Finding the strain along [010] under uniaxial stress at which PbZrO3 (Amm2) reaches a target transverse strain

Using PET-OMat-S in UPET, I look for the strain along [010] under uniaxial stress at which PbZrO3 (Amm2) reaches a transverse strain of 0.69 %, within 0.06 %. I can run calculations only at the following settings: -2, -1, +1 and +2 %.

I start at -1 % and obtain 0.32 %. The value so far is too low. Since a crystal that is stretched in one direction usually shrinks across it, I moved to -2 %, which gives 0.69 %. This result lies within the tolerance of the target, and I stop after two runs.